Finding the biaxial strain in the (001) plane that gives CsAuTe (Pmma) a chosen band gap

For CsAuTe (Pmma), we search for the biaxial strain in the (001) plane that gives a band gap of 1.41 eV within 0.01 eV. The calculations use HSE06@PBE in GPAW 26.7.0. Before these calculations, the crystal structures are relaxed with PBEsol. Calculations are possible at -3.6, -2.4, -1.2 and 0 % and at no intermediate or further settings.

At 0 %, the first run yields 1.70 eV. A first result above the target at the outermost setting leaves only one direction open. The search therefore turns to −2.4 % and finds 1.50 eV. A straight line through the last two runs reaches the target at about −3.5 %. The nearest available setting is −3.6 %, and it gives 1.41 eV. The value falls within the tolerance, and the search concludes here.